Aim: among 10 crystals of two elements, find one with an elastic constant C12 of 117.9 GPa, within 3.0 GPa. Candidates are calculated one by one with HSE06 in the unnamed plane-wave code.

Values of formation energy for the candidates come from earlier calculations and are given below.

<table>
<tr><th>candidate</th><th>formation energy (eV/atom)</th></tr>
<tr><td>MgS (zinc blende)</td><td>-1.571</td></tr>
<tr><td>ThBi (CsCl type)</td><td>-0.712</td></tr>
<tr><td>Al2Co (antifluorite)</td><td>-0.079</td></tr>
<tr><td>NbMo (CsCl type)</td><td>-0.139</td></tr>
<tr><td>CeO2 (fluorite)</td><td>-3.689</td></tr>
<tr><td>PtSb (NiAs type)</td><td>-0.538</td></tr>
<tr><td>RhSn2 (fluorite)</td><td>-0.542</td></tr>
<tr><td>CoGe2 (fluorite)</td><td>0.049</td></tr>
<tr><td>CoSi2 (fluorite)</td><td>-0.324</td></tr>
<tr><td>PdSn2 (fluorite)</td><td>-0.453</td></tr>
</table>

For crystals of two elements, earlier results link a higher formation energy with a higher elastic constant C12 in most cases. That trend steers the choice of candidate.

Starting with RhSn2, the result is 92.4 GPa.

Since the value is too low, CoGe2 is chosen for its higher formation energy of 0.049 eV/atom. Its result is 119.7 GPa.

That result meets the target of 117.9 GPa, and the search stops after two runs.